# Screening crystals that contain tin by Debye temperature

I look among 9 crystals that contain tin for one with a Debye temperature of 316.9 K within 10.0 K, calculating each candidate in turn with PET-OMAD-S in UPET. Each candidate's mean atomic mass is known beforehand and appears below.

```
candidate    structure  mean atomic mass (u)
ZrSnO4          P2_1/c                  45.7
NaGaSnS4           I-4                  48.5
Mg3Sn       Cu3Au type                  47.9
TiSn3Se4S4        C2/m                  70.7
GeSnSeS            R3m                  75.6
Sn3N4             P6_3                  58.9
Si8GeSn3            C2                  54.5
Si4GeSn          I-4m2                  50.6
Si8SnC3             Cm                  31.6
```

My choice was guided by earlier results for crystals that contain tin. In these, a higher mean atomic mass mostly comes with a lower Debye temperature. Starting with TiSn3Se4S4, I obtain a Debye temperature of 245.1 K. That is too low, so I take a crystal with a lower mean atomic mass next: Sn3N4, with 58.9 u. It gives 321.5 K. It matches the target of 316.9 K, so the search ends with this crystal.